The task is to find, among 9 crystals of four elements, one whose minimum direct gap equals 0.697 eV to within 0.100 eV. Candidates are calculated one after another with PBEsol, using Quantum ESPRESSO.

Earlier calculations provide the mean nearest-neighbour distance of each candidate, as listed below.

```
candidate   structure  mean nearest-neighbour distance (Å)
Al2In5As6P       Imm2                                 2.56
KAlC2O6           R-3                                 1.49
Na2TaNbO6        Amm2                                 1.95
RbLaSi2O6      P4/mmm                                 1.98
YAlIn2N4         P3m1                                 2.07
Ta3VN4O4           Cm                                 1.89
Mg4SiSnO8       F-43m                                 1.87
Li2ZrSeO6          R3                                 1.86
GaInBP3          P3m1                                 2.19
```

In crystals of four elements, as earlier calculations show, a larger mean nearest-neighbour distance mostly coincides with a smaller minimum direct gap. The search takes this tendency as its guide.

1. The search starts with Mg4SiSnO8, which gives 3.175 eV.
2. Since the value is too high, the next candidate should have a larger mean nearest-neighbour distance. Al2In5As6P, with 2.56 Å, gives 0.217 eV.
3. The last result lies below the target, which points to a crystal with a smaller mean nearest-neighbour distance. GaInBP3, at 2.19 Å, produces 0.217 eV.
4. Too low, then. Moving to a smaller mean nearest-neighbour distance leads to YAlIn2N4 (2.07 Å), for which the calculation returns 0.808 eV.

No crystal emerged from this search. According to the results and the rule that steered it, the crystal in question ought to have a mean nearest-neighbour distance of between 2.07 Å and 2.19 Å, but none of the candidates still untried lies there. The nearest value, 0.808 eV, belonged to YAlIn2N4.